The task is to find, among 16 crystals of space group C2/m, one with a density of 5.4 g/cm³ ± 0.2 g/cm³. The candidates are calculated one after another with PET-OMat-S+D3(BJ) in UPET. The mean atomic mass of each candidate is already known and listed below.

```
candidate     mean atomic mass (u)
Bi4Te3                      174.10
HfSnSe4                     102.18
Sb2Se3                       96.09
Cd2HgCl6                     70.90
YSc6InN8                     36.59
PSeS                         47.34
Mg2ZnCl6                     36.30
Bi2Sb4Te7Se2                130.41
InS                          73.44
Sc4GaInN6                    37.37
Ag2BiSbS4                    84.34
NbAs2                        80.92
Sc9Al2InN12                  30.89
In2Si2O7                     36.16
Zr4HfPtS12                   62.40
Bi4AsTe4Br                  150.11
```

The choice is guided by a trend seen in earlier results for crystals of space group C2/m: where the mean atomic mass is higher, the density is mostly higher.

The first candidate is HfSnSe4. Its density comes out as 6.7 g/cm³. The value is too high. Moving to a lower mean atomic mass, we calculate Zr4HfPtS12, whose mean atomic mass is 62.40 u, and obtain 4.9 g/cm³. From a linear estimate, the target corresponds to a mean atomic mass of roughly 73.45 u. We therefore calculate InS, whose mean atomic mass of 73.44 u is nearest to this, and obtain 5.4 g/cm³. This matches the target of 5.4 g/cm³ within the tolerance. The crystal sought has been found.